Calculations with PET-OMat-S+D3(BJ) in UPET, carried out for one candidate at a time, are used to find which of 10 crystals that contain lithium has a bulk modulus of 46.18 GPa within 4.00 GPa. Each candidate's volume per atom has been determined in earlier calculations. The values are as follows.

```
candidate           structure  volume per atom (Å³)
LiZnN            half-Heusler                  9.52
Li3NbO4                  Pnma                 11.46
LiInBi8Te14              P2/m                 32.25
NaLi5Bi2                 P3m1                 21.14
K3LiCr2O8               P-3m1                 14.84
LiBS2                   I-42d                 14.24
LiGeBS4                   I-4                 18.50
LiZnP            half-Heusler                 14.95
LiMg6InO8              P4/mmm                  9.79
CaLiH3       cubic perovskite                  8.92
```

Among crystals that contain lithium, a larger volume per atom has in earlier results mostly gone together with a lower bulk modulus, and the selection follows this relation.

1. LiZnN is taken first and gives 125.53 GPa.
2. This is too high, so a crystal with a larger volume per atom is taken next: LiGeBS4, whose volume per atom is 18.50 Å³. It gives 46.10 GPa.

This crystal thus meets the target of 46.18 GPa within the tolerance and ends the search after two runs.